The question here is which biaxial strain in the (001) plane brings the effective hole mass of K2CuSb (Cmcm) to 1.341 mₑ, with a tolerance of 0.004 mₑ. The runs were done with r2SCAN in GPAW. Runs are possible only at the following settings: -2, -1, 0, +1 and +2 %.

Starting at +2 %, we get 1.420 mₑ. An extreme setting was used first, and the result was too high. The remaining candidates all lie on one side of it. Next is 0 %, with a result of 1.391 mₑ. We are closer, but not there yet. Going further, to -1 %, gives 1.367 mₑ. A straight line through the last two runs reaches the target at about -2.1 %. The nearest available setting is -2 %, which gives 1.338 mₑ. That is within the tolerance, which ends the search after four runs.